At which biaxial strain in the plane normal to [001] would the shortest interatomic distance of CdS (zinc blende) come to 2.523 Å, within 0.001 Å? This was determined by PBEsol calculations in the unnamed code. Runs were possible only at the following settings: -1.57, -0.91, 0 and +3.14 %.

The first run, at -0.91 %, gave 2.518 Å.

At this point the result was too low. It is known that stretching a crystal usually moves its atoms apart. The search therefore moved to 0 %, which gave 2.522 Å.

This met the tolerance, and no further runs were needed. In total, two runs were made.